### Screening crystals of space group P4_2/mnm by density

Calculations with PBE in the unnamed plane-wave code are used to find which of 11 crystals of space group P4_2/mnm has a density of 4.7 g/cm³, within 0.2 g/cm³. They are made for one candidate at a time.

What we know in advance is the mean atomic mass of each candidate, shown in the table below.

```
candidate,mean atomic mass (u)
Al3Fe,34.20
ZnS,48.72
GaAs,72.32
PtS2,86.40
ZrS2,51.78
AlP,28.98
VO2,27.65
MgS,28.18
SnO2,50.24
SnSe2,92.22
SiO2,20.03
```

Among crystals of space group P4_2/mnm, a higher mean atomic mass has mostly gone together with a higher density in earlier results, and the search makes use of this.

1. We begin with SnSe2 and obtain 5.3 g/cm³.
2. This is too high, so the next candidate should have a lower mean atomic mass: PtS2, with a mean atomic mass of 86.40 u. It gives 7.6 g/cm³.
3. Against expectation, PtS2 ends up further from the target. The mean atomic mass is a guide, not a law, and the search continues. To bring the value down, we move to a lower mean atomic mass and take ZnS, at 48.72 u. The calculation gives 3.8 g/cm³.
4. A linear estimate from the last two results places the target near a mean atomic mass of 57.64 u. The closest candidate left is ZrS2, with 51.78 u. It yields 3.7 g/cm³.
5. With ZrS2 the value moved the wrong way. The mean atomic mass guides the search, but it does not decide everything, and we carry on. To bring the value up, we move to a higher mean atomic mass and take GaAs, at 72.32 u. The calculation gives 4.8 g/cm³.

With this, the crystal that matches the target of 4.7 g/cm³ has been found.